The aim here is a volume per atom of 22.79 Å³ for Mg (hcp), accurate to 0.06 Å³, and the setting to vary is the biaxial strain in the (10-10) plane. All runs use PBEsol in the unnamed plane-wave code. The calculations are limited to a fixed set of settings, namely 0, +1.5, +3 and +4.5 %, and no values in between are available.

The first calculation is done at +3 %. It gives 23.23 Å³.

The value so far is too high. Since stretching a crystal usually gives it more volume, the next setting should lie on the side this indicates, and so we take 0 %, which gives 22.53 Å³.

The straight line through the two most recent results crosses the target close to +1.1 %. So we run at +1.5 %, the nearest setting, and get 22.77 Å³.

The result is close enough to the target of 22.79 Å³, and no further runs are needed.